The aim is to establish, by PBE calculations in the unnamed plane-wave code, the biaxial strain in the (110) plane at which the minimum optical phonon frequency of Pt2Si (I4/mmm) equals 117 cm⁻¹ to within 1 cm⁻¹. Runs are limited to 0, +0.8, +1.6 and +2.4 %, and no intermediate settings are available.

The initial run was made at 0 % and gave 128 cm⁻¹. Because the first setting was at the edge of the range and its value was too high, the remaining settings all lie in one direction. +1.6 % follows and returns 116 cm⁻¹.

This is within tolerance of the target, so the search ends after two runs. By interpolation between the runs, the value would be exactly 117 cm⁻¹ at roughly +1.467 %.